At what share of Ca replaced by Ba does the gap between filled and empty levels of CaF2 (fluorite) reach 6.79 eV, within 0.03 eV? Calculations with LDA in FLEUR MaX-R8.1 answer this. HSE06 was used for the relaxation that preceded these calculations. Runs are possible only at 0, 6.25, 12.5 and 25 %.

Start at 12.5 %. This gives 6.59 eV.

The value is too low, and one point gives no direction. A second run at 6.25 % gives 6.80 eV.

The target is 6.79 eV, and this result lies within the tolerance. We stop here.